We want to find the biaxial strain in the (0001) plane at which WMoSeS3 (P3m1) has a minimum direct gap of 1.84 eV, with a tolerance of 0.02 eV. To do this, we run r2SCAN+D3(BJ) calculations in VASP 6.6.1 at several settings. The available settings are -1.2, 0, +1.2 and +2.4 %. Any answer therefore has to be one of these values.

Our first calculation is at +1.2 %. The result is 1.52 eV.
We are below the target. To learn which way to go, we need a second run, and at +2.4 % it gives 1.37 eV.
Assuming the result changes linearly through the last two runs, the target lies at about -1.4 %. Using the nearest possible setting, -1.2 %, we obtain 1.85 eV.
The value is within the tolerance, which completes the search after three runs.